## Finding the biaxial strain in the (001) plane that gives Ba2ScNbO6 (P4/mmm) the wanted strain normal to the plane

At which biaxial strain in the (001) plane does the strain normal to the plane of Ba2ScNbO6 (P4/mmm) reach 0.5 %, within 0.1 %? We answer this with calculations using r2SCAN in GPAW. For this question, the runs are limited to -1.6, -0.8, +0.8 and +1.6 %. Other settings cannot be computed here.

For a start, we try +0.8 %, which gives -0.5 %. So far the value is too low. Here some physics helps: a crystal that is stretched in a plane usually gets thinner across it. Following that, we try -1.6 % and get 1.1 %.

If we draw a straight line through the last two results, it hits the target at about -0.70 %. We run the nearest available setting, -0.8 %, and get 0.5 %. That is close enough to the target of 0.5 %, so the search stops here after three runs.